The maximum zone-centre vibration frequency of BN (wurtzite) is to reach 1148.1 cm⁻¹, within 20.0 cm⁻¹, by choice of the share of N replaced by P. Runs use LDA in the unnamed plane-wave code. The available settings are limited to 0, 25, 50, 75 and 100 %.

At 75 % the result is 919.8 cm⁻¹. This is too low, and one run does not show which way to go. A second run at 25 % gives 1097.0 cm⁻¹.

By a straight line through the last two runs, the target lies near 11 %. At 0 %, the nearest available setting, the result is 1159.9 cm⁻¹. The result is within the tolerance, and the search stops.